**Search among crystals that contain iodine for a given mean nearest-neighbour distance**

This section searches 14 crystals that contain iodine for one with a mean nearest-neighbour distance of 3.196 Å to within 0.030 Å, calculating the mean nearest-neighbour distance of each candidate in turn with PBEsol in SIESTA 5.4.2. Each candidate is listed with its mean atomic mass, which is already known.

| candidate | structure | mean atomic mass (u) |
|---|---|---|
| Ag2I3 | R-3c | 119 |
| La2I3Br3 | P-6 | 112 |
| Rb2IBrO6 | Cm | 47 |
| Ag3IO | Pm-3m | 93 |
| Na3SbAs2I2 | Fmm2 | 74 |
| Na3ICl2 | C2/c | 44 |
| CuAsPI | Pmm2 | 74 |
| Cu4I3Br | P-43m | 89 |
| Cu4IBr3 | P-43m | 78 |
| SrZrPI | R3m | 84 |
| SrBiIO2 | Cmcm | 91 |
| Cu2IBr | P-4m2 | 83 |
| Rb2Sn2I3Cl3 | Pmmm | 90 |
| Cs2YAgI6 | Fm-3m | 122 |

The selection uses a trend seen in earlier results for crystals that contain iodine: a higher mean atomic mass mostly comes with a larger mean nearest-neighbour distance.

Cu4I3Br is taken first. Result: 2.525 Å.

The result is too low. Cs2YAgI6, with a higher mean atomic mass of 122 u, follows and gives 3.209 Å.

This meets the target within the tolerance, and the search among the crystals ends here.